The target was a density of 9.507 g/cm³ for ReSeS (P6_3mc), with a tolerance of 0.030 g/cm³, and the setting to find was the pressure. All runs used rev-vdW-DF2 in Quantum ESPRESSO. The calculations could only be run at 0, 1, 2, 3 and 4 GPa.

I started at 3 GPa, which gave 9.360 g/cm³. The result so far was too low, and pressure raises the density. That pointed to 4 GPa as the next setting, which gave 9.493 g/cm³. That was within the tolerance of the target, so the search stopped there.